This search covers 13 crystals that contain tantalum. The goal is an effective electron mass of 0.910 mₑ within 0.040 mₑ, and we calculate candidates one at a time using LDA in SIESTA. For the structures, we relied on a prior relaxation with PBEsol. Below is the band gap of each candidate, as found in earlier calculations.

| candidate | band gap (eV) |
|---|---|
| Mg2ScTaO6 (Pmm2) | 2.451 |
| Y2TaNbO8 (Pnc2) | 2.887 |
| KLiTaNbSe6 (R3) | 0.413 |
| TaPb2AsO6 (Amm2) | 0.761 |
| KLiTaNbS6 (R3) | 0.486 |
| YTaO4 (P2_1) | 2.976 |
| MgTa2O6 (Cmmm) | 2.441 |
| ScTaSn2O6 (Pmm2) | 1.951 |
| TaPb2BiO6 (Amm2) | 1.509 |
| Y2TaNbO8 (P1) | 2.634 |
| TaCu3SeS3 (R3m) | 1.775 |
| Rb3KTa4O12 (Cm) | 3.466 |
| TaNbAg2O6 (R3) | 1.546 |

Past results for crystals that contain tantalum point the way: a larger band gap has mostly come with a larger effective electron mass, and the choice follows from that. To start, we calculate Y2TaNbO8 (P1) and get 1.415 mₑ. Being too high, this points towards a smaller band gap. The candidate ScTaSn2O6, with a band gap of 1.951 eV, gives 0.339 mₑ. A linear estimate based on the last two results gives a band gap of roughly 2.313 eV. Among those left, MgTa2O6 is closest at 2.441 eV. Its result is 0.916 mₑ. This is the crystal we were looking for, so the search stops here.